Calculations with PET-MAD-S 1.6 in UPET were used to find the biaxial strain in the (001) plane that brought the volume per atom of GaAg6Sn (Pmm2) to 18.269 Å³, within 0.040 Å³. We could run the calculations at -1.5, 0, +1.5 and +3 %, and at no other settings.

The first run, at 0 %, gave 17.931 Å³. So far the result was too low. It is known that stretching a crystal usually gives it more volume. On that basis +3 % was chosen next. It gave 18.339 Å³. The results at 0 % and +3 % lay on either side of the target. A run at +1.5 %, between the two, gave 18.145 Å³. The search stopped without success. Runs at the neighbouring settings +1.5 % and +3 % fell on either side of the target, 18.269 Å³, both outside the tolerance. +3 % was the closer, with 18.339 Å³. By linear interpolation the target corresponded to about +2.5 %.